## Locating the strain along [0001] under uniaxial stress at which Si4SnC5 (P3m1) attains a target transverse strain

The target is a transverse strain of -0.100 % ± 0.020 % for Si4SnC5 (P3m1). The strain along [0001] under uniaxial stress is varied and each setting is evaluated with PBEsol in VASP. Calculations are available only at the following settings: -2, -1, +1 and +2 %.

The first run, at +2 %, gives -0.212 %. It is known that a crystal that is stretched in one direction usually shrinks across it. As the value so far is too low, the search moves to +1 %, which gives -0.113 %. As this is within tolerance of the target value, no further runs are needed.